## A search over pressure for a given mean nearest-neighbour distance in Sr2ZrHfO6 (P4/mmm)

We want to find the pressure at which Sr2ZrHfO6 (P4/mmm) has a mean nearest-neighbour distance of 2.192 Å, within 0.002 Å. The runs are done with PBEsol, using VASP. We should keep in mind that runs can only be made at the following settings: 0, 2, 4, 6 and 8 GPa.

The first run, at 0 GPa, gives 2.222 Å. The value so far is too high. Since pressure usually brings the atoms closer together, the next setting should lie on the side this indicates, and so we take 2 GPa, which gives 2.214 Å. A linear estimate from the last two runs puts the target at roughly 7.5 GPa. The nearest setting is 8 GPa, which gives 2.191 Å. This is within the tolerance, and the search is complete after three runs.